The task is to find, among 10 crystals of space group R-3m that contain tellurium, one whose elastic constant C33 equals 51.3 GPa to within 1.0 GPa. Candidates are calculated one after another with PET-OMat-S, using UPET.

Each candidate's volume per atom is known from earlier work of this kind and is shown in the following table.

```
candidate    volume per atom (Å³)
Mn2TeS                     19.087
MgSnTe2                    29.918
Ge2TeSe                    24.877
GeBi2Te2Se2                28.840
HgPbTe2                    32.185
Al2TeS                     21.275
CaZnTe2                    28.477
Sn5TeSe2S2                 27.515
In2TeS                     26.950
Ga2TeS                     22.255
```

Previous results for crystals of space group R-3m that contain tellurium reveal that the volume per atom and the elastic constant C33 tend to move in opposite directions, those with a larger volume per atom mostly having a lower elastic constant C33. This helps to narrow the search. Calculated first, MgSnTe2 has an elastic constant C33 of 66.5 GPa. Since the value is too high, the next candidate should have a larger volume per atom. HgPbTe2, with 32.185 Å³, gives 51.1 GPa. This is the crystal the search was meant to find, and it took two runs to reach it.